At which pressure does the mean nearest-neighbour distance of Cd (hcp) reach 2.9531 Å, to within 0.0020 Å? Calculations with LDA in CP2K 2026.2 answer the question. The available runs cover 0, 1, 2, 3 and 4 GPa and nothing in between.

A first run at 4 GPa returns 2.9439 Å. It is known that pressure usually brings the atoms closer together. With the current value too low, the search moves to 3 GPa and obtains 2.9540 Å. With the target reached within the tolerance, no further runs are needed. In total the search took two runs. An interpolation between the runs places exactly 2.9531 Å near 3.09 GPa.